Which of 11 films with (10-10) faces has a surface energy of 2.2 J/m², within 0.1 J/m²? To find out, we calculate the surface energy for one candidate after another with PET-MAD-S 1.6 in UPET.

Below is the mean nearest-neighbour distance of every candidate as obtained in earlier calculations.

| candidate | crystal structure | film | mean nearest-neighbour distance (Å) |
|---|---|---|---|
| Pb3Te2S(10-10) | P-3m1 | 15.6 Å | 2.956 |
| SrMg2(10-10) | P6_3/mmc | 16.7 Å | 3.342 |
| NbMoAs2(10-10) | P-3m1 | 11.5 Å | 2.523 |
| CsZrBr3(10-10) | P6_3/mmc | 6.9 Å | 2.957 |
| HfTiC2(10-10) | R-3m | 5.5 Å | 2.032 |
| W2MoN3(10-10) | P-62m | 4.3 Å | 2.084 |
| WN(10-10) | wurtzite | 7.6 Å | 1.959 |
| Ru2B3(10-10) | P6_3/mmc | 7.5 Å | 1.999 |
| BaMg2(10-10) | P6_3/mmc | 17.0 Å | 3.367 |
| ZnO(10-10) | wurtzite | 8.5 Å | 1.897 |
| NiS(10-10) | NiAs type | 11.8 Å | 2.320 |

For films with (10-10) faces, earlier results suggest that the mean nearest-neighbour distance and the surface energy mostly move in opposite directions, so those with a larger mean nearest-neighbour distance tend to have a lower surface energy. This guides the choice.

Starting with Ru2B3(10-10), the surface energy is 2.9 J/m².

The target lies below this value. The next crystal should have a larger mean nearest-neighbour distance, and NiS(10-10), at 2.320 Å, is chosen. Its result is 0.4 J/m².

Drawing a straight line through the two latest results suggests a mean nearest-neighbour distance of roughly 2.089 Å. The closest remaining crystal is W2MoN3(10-10), at 2.084 Å, which yields 2.5 J/m².

The search is closed without a match. In the course of three runs, the computed results and the search rule together indicated that the crystal we want should have a mean nearest-neighbour distance between 2.084 Å and 2.320 Å, yet none of the candidates still left to try has a mean nearest-neighbour distance in that span. The closest we came was with W2MoN3(10-10), at 2.5 J/m².